This search aims to find the pressure at which Rb (bcc) attains a product of resistivity and mean free path of 20.236 ×10⁻¹⁶ Ω m², to within 0.400 ×10⁻¹⁶ Ω m², using PBEsol calculations in the unnamed plane-wave code. Runs were possible at 0, 1.5, 3, 4.5 and 6 GPa and at no other settings, which limits the question to these points.

Starting at 0 GPa, the calculation returns 24.872 ×10⁻¹⁶ Ω m². With the first run at a limit of the range and its value too high, the search could move in one direction only. It turned next to 3 GPa, and the result was 17.983 ×10⁻¹⁶ Ω m².

The straight line through the two latest points crosses the target at about 2.0 GPa, and the nearest available setting, 1.5 GPa, yields 20.344 ×10⁻¹⁶ Ω m². This lies within the tolerance, so the search ends here.